### Finding the biaxial strain in the (001) plane that gives AuCl3 (P2_1/c) the refractive index at 589 nm we want

This example shows how to search for the biaxial strain in the (001) plane that brings the refractive index at 589 nm of AuCl3 (P2_1/c) to 2.216, within 0.005. Each run is a rev-vdW-DF2 calculation in VASP. We are limited to a fixed set of settings here, namely 0, +0.75, +1.5 and +2.25 %, so no other values can be chosen.

We begin at 0 %, which gives 2.244. Our first run sat at one end of the range of settings, and the value it gave was too high. The only way forward is towards the other end, so we try +1.5 % next and obtain 2.184. The last two runs define a straight line, which crosses the target near +0.70 %. The closest setting on offer is +0.75 %. It gives 2.213. That falls within the tolerance, and the search is complete.